We ask what pressure brings the change in volume per atom of SrIrPb2O6 (Fm-3m) to −2.4 %, allowing a deviation of 0.3 %. The answer is sought through calculations with PBEsol in VASP 6.6.1. It should be kept in mind that the available settings are restricted to 3, 6, 9 and 12 GPa, and no calculation can be performed between or beyond them.

We begin at 9 GPa, where the calculation gives −6.2 %.

The value so far lies below the target, but one run alone does not reveal the direction in which to move, so a second is made at 6 GPa, giving −4.4 %.

Taking the last two results as lying on a straight line gives an estimate of about 2.7 GPa for the target. The closest setting available is 3 GPa, where the calculation gives −2.3 %.

The value is within the tolerance, so the search stops at this point.